The lattice parameter a of AlMo3 (Pm-3n) is to be brought to 4.9089 Å, within 0.0040 Å, by choosing the pressure. Each run is an r2SCAN calculation in the unnamed plane-wave code. Restrict the search to 0, 3, 6 and 12 GPa, since these are the only settings at which runs can be carried out.

A first calculation at 12 GPa yields 4.8704 Å.

At present the value is too low. It is known that pressure usually shortens the lattice parameters, so the search moves to 6 GPa. This gives 4.9064 Å. The result agrees with the target of 4.9089 Å within the tolerance, so no further runs are needed.